For MgSiO3 (C2/c), find the biaxial strain in the (001) plane that gives a band gap of 4.780 eV, within 0.020 eV. Method PBE, program CP2K 2026.2. Relaxation of the structures was done earlier, with r2SCAN. Choice of setting is restricted to -3, -1.5, 0, +1.5 and +3 %.

Beginning at +1.5 %: 4.639 eV. Too low, and the direction is not yet known, so a second run at +3 %: 4.567 eV. The last two points, joined by a straight line, give about -1.4 %. Closest available is -1.5 %, giving 4.792 eV. This lies within tolerance. No further runs are needed.